For GeBi2Te4 (R-3m), which pressure gives a mean nearest-neighbour distance of 2.9862 Å, to within 0.0050 Å? Calculations with rVV10, run in the unnamed code, will tell us. Calculations can only be run at the following settings: 0, 2, 4 and 8 GPa.

A first run at 0 GPa yields 3.0921 Å.

The current value is too high, and pressure usually brings the atoms closer together. This points towards 4 GPa, where the result is 3.0314 Å.

From a straight line through the two most recent points, the target lies near 7.0 GPa. At 8 GPa, the nearest available setting, the result is 2.9837 Å.

This result is close enough to the target, so no further runs are needed.